Goal: among 13 crystals that contain niobium, find one with a longitudinal speed of sound of 4.576 km/s (tolerance 0.200 km/s). Each candidate is calculated separately in UPET 0.3.1 at the PET-OMAD-S level.

Candidates with their known mean atomic mass:

```
candidate,mean atomic mass (u)
Zr2Ti4NbN7 (R-3m),40.3
HfTaNb4N6 (Amm2),67.9
Ta3Nb (P4/mmm),158.9
Li3NbTe2S2 (Cmm2),54.1
TaNbN2 (P-3m1),75.5
Zr2Ti2NbN5 (Immm),44.1
Zr2Nb4C3 (P-3m1),65.6
NbW (CsCl type),138.4
Ta3NbC4 (I4/mmm),85.5
NbW2Mo (Imm2),139.1
Ta2NbC3 (I4/mmm),81.8
Hf2TiNb3N6 (P3m1),64.0
ZrNb2 (Fmmm),92.3
```

Earlier results for crystals that contain niobium show that those with a higher mean atomic mass mostly have a lower longitudinal speed of sound. This guides the choice.

First candidate: HfTaNb4N6, with a longitudinal speed of sound of 6.864 km/s. To bring the value down, NbW is chosen (mean atomic mass 138.4 u, higher). Result: 4.647 km/s. Close enough to 4.576 km/s, so this crystal is the answer. Stopped after two runs.